### Biaxial strain in the (111) plane required for a specified volume per atom in Si3N4 (I-43d)

The task is to determine the biaxial strain in the (111) plane that brings the volume per atom of Si3N4 (I-43d) to 9.281 Å³ within 0.050 Å³. All runs use MACE-MPA-0 in MACE. The accessible settings are limited to -3, -1.5, 0, +1.5 and +3 %.

The first run, at 0 %, gives 9.750 Å³.

Status: too high. Because stretching a crystal usually gives it more volume, the search moves to -3 %, which yields 9.308 Å³. The result meets the target of 9.281 Å³ within tolerance. The search ends after two runs.